# Search over strain along [110] under uniaxial stress for a target transverse strain in Ta2NbCo9 (P4/mmm)

This entry records the search for the strain along [110] under uniaxial stress at which the transverse strain of Ta2NbCo9 (P4/mmm) reaches -0.52 %, within 0.06 %. Each run is a SevenNet-0 calculation performed in SevenNet 0.13.0. Calculations are available only at the following settings: -1.5, -0.75, +0.75 and +1.5 %.

Starting at -0.75 %, the value obtained is 0.28 %.

So far the result is too high. It is known that a crystal that is stretched in one direction usually shrinks across it. The search therefore moves to +1.5 %, which yields -0.54 %.

With this result inside the tolerance, the search is complete after two runs.

If the runs are interpolated, a value of precisely -0.52 % corresponds to a setting of approximately +1.445 %.